This section identifies a crystal among 13 films with (110) faces that contain fluorine whose electron affinity equals 6.1 eV within 0.2 eV. Each candidate is calculated in turn with PBEsol in GPAW. Earlier calculations give the following values of band gap for the candidates.

| candidate | crystal structure | film | band gap (eV) |
|---|---|---|---|
| K2NaF3(110) | – | 11 Å, Na at the surface | 4.73 |
| KF(110) | rock salt | 5.6 Å | 4.49 |
| CsBrF(110) | I4/mmm | 6.1 Å | 2.71 |
| CdF2(110) | fluorite | 9.5 Å | 2.79 |
| SrF2(110) | fluorite | 14.3 Å | 5.64 |
| Na4H3F(110) | P4/mmm | 11.8 Å | 3.47 |
| Rb2NiF6(110) | Fm-3m | 11.9 Å | 1.48 |
| ZrNF(110) | half-Heusler | 9.1 Å | 2.87 |
| MgZnHF3(110) | Cmcm | 13.5 Å | 5.09 |
| K2AgF3(110) | – | 11 Å, Ag at the surface | 1.94 |
| NaTlGeF6(110) | F-43m | 11.7 Å | 5.10 |
| ZnF2(110) | rutile | 10.0 Å | 2.98 |
| Cs5Cl3F2(110) | – | 14 Å, F at the surface | 3.71 |

The choice of candidates follows a trend seen in earlier results for films with (110) faces that contain fluorine. In these, a larger band gap usually comes with a smaller electron affinity.

CsBrF(110) comes first, with a calculated electron affinity of 2.9 eV.

The result lies below the target, which points to Rb2NiF6(110) with its smaller band gap of 1.48 eV. It yields 6.1 eV.

This crystal fulfils the criterion, which concludes the search.